Which of the films that contain lithium has the required ionisation energy?

The task is to find, among 13 films that contain lithium, a crystal whose ionisation energy is 5.010 eV within 0.100 eV. Each candidate is calculated in turn with PBE, using GPAW 26.7.0. From earlier calculations, the band gap of each candidate is already known, as listed below.

| candidate | crystal structure | film | band gap (eV) |
|---|---|---|---|
| Li2ICl(11-20) | R-3m | 6.0 Å | 3.50 |
| Li2BrCl(110) | P4/mmm | 21.4 Å | 5.36 |
| Li2PdH4(101) | I4/mmm | 7.4 Å | 2.02 |
| LiAlS2(11-20) | R3m | 5.7 Å | 2.05 |
| Li4In2Te3(111) | – | 11 Å, In at the surface | 1.66 |
| LiAg3Br4(010) | C2/m | 10.2 Å | 1.31 |
| Li3PSe4(100) | I-42m | 6.0 Å | 1.90 |
| Li4SiGeS6(010) | Cm | 17.7 Å | 2.35 |
| LiCl(001) | rock salt | 10.3 Å | 5.84 |
| LiMgAs(110) | half-Heusler | 4.4 Å | 1.61 |
| Li2AgSb(100) | Cmcm | 8.1 Å | 0.45 |
| Li2CO3(001) | C2/c | 11.5 Å | 5.13 |
| Li2S(110) | antifluorite | 6.0 Å | 3.17 |

Previous results for films that contain lithium suggest that a larger band gap generally accompanies a higher ionisation energy. The choice of candidate is guided by this.

The first candidate is Li4In2Te3(111), whose ionisation energy comes out at 4.439 eV. To bring the value up, we move to Li4SiGeS6(010), whose band gap of 2.35 eV is larger. Its result is 5.950 eV. A linear estimate from the last two results points to a band gap of roughly 1.92 eV. Among those not yet tried, Li3PSe4(100) lies nearest with 1.90 eV, and we obtain 5.215 eV. Taking the results so far together with the rule that has guided the search, the crystal we are looking for should have a band gap between 1.66 eV and 1.90 eV. None of the candidates not yet tried falls within that range, so the search ends here. The closest result was that of Li3PSe4(100), at 5.215 eV.